## Mean nearest-neighbour distance of TaVMoSi6 (P2) as a function of biaxial strain in the (001) plane

Here the mean nearest-neighbour distance of TaVMoSi6 (P2) should come out at 2.5226 Å, within 0.0050 Å. The unknown is the biaxial strain in the (001) plane. We search for it with PET-OMat-S runs in UPET. Runs are only possible at -2.4, -1.2, 0, +1.2 and +2.4 %.

We start at -1.2 %. The result is 2.4954 Å.

The result so far is too low. Physics gives a guide here: stretching a crystal usually moves its atoms apart. Following it, we choose +1.2 % and obtain 2.5475 Å.

A linear estimate from the last two points puts the target near +0.1 %. We run at 0 %, the closest setting on offer, and get 2.5213 Å.

The target is met, so the search finishes.